The search determines the thickness of a film with (10-10) faces at which the ionisation energy of AlAs (wurtzite) reaches 5.694 eV to within 0.020 eV, using rSCAN calculations in GPAW. Structures had previously been relaxed with r2SCAN. Results are available solely for 3.5, 7, 10.5 and 14 Å.

Initially, at 10.5 Å, the value is 5.650 eV.

The result falls short of the target, and a single run fixes no direction, so a trial at 7 Å is made, giving 5.707 eV.

The target of 5.694 eV is thus met within the tolerance.